This section describes a search among 14 crystals that contain lanthanum for a density of states near the Fermi level of 0.25 states/eV per atom (tolerance 0.02 states/eV per atom). Candidates were calculated sequentially with r2SCAN in VASP 6.6.1.

The table below gives the volume per atom of each candidate, taken from earlier calculations.

```
candidate	structure	volume per atom (Å³)
LaAu3	P4/mmm	22.58
La2Ag3Pt3	Amm2	21.34
LaNbC2	P4/mmm	14.96
LaAg2	Imma	24.34
LaAu2	Imma	24.15
RbLaAs	Imm2	33.80
SrLaZr2O6	I-42m	13.98
LaIrGe3	I4mm	19.98
SrLaTi2O6	I-42m	12.08
LaMg3	Fm-3m	26.24
LaY	R3m	35.20
La3Zr3In2C2	P-4m2	23.39
La3AlN	Pm-3m	26.45
NaLaRu2O6	P4/mmm	12.04
```

The choice of the next candidate draws on earlier results for crystals that contain lanthanum, in which a larger volume per atom was mostly accompanied by a higher density of states near the Fermi level.

The first candidate is NaLaRu2O6, for which the density of states near the Fermi level comes out at 0.19 states/eV per atom. The result is under the target, so we moved to SrLaZr2O6, a crystal with a larger volume per atom (13.98 Å³). Its value is 0.36 states/eV per atom. From the last two results, a linear estimate gives a volume per atom of approximately 12.72 Å³. Among the candidates not yet calculated, SrLaTi2O6 (12.08 Å³) is nearest, and its value is 0.29 states/eV per atom. The search ended without success. Judging from the values already computed and from the rule by which candidates were chosen, a suitable crystal would have its volume per atom in the range 12.04 Å³ to 12.08 Å³. No remaining candidate meets this condition. Of those calculated, SrLaTi2O6 came closest, at 0.29 states/eV per atom.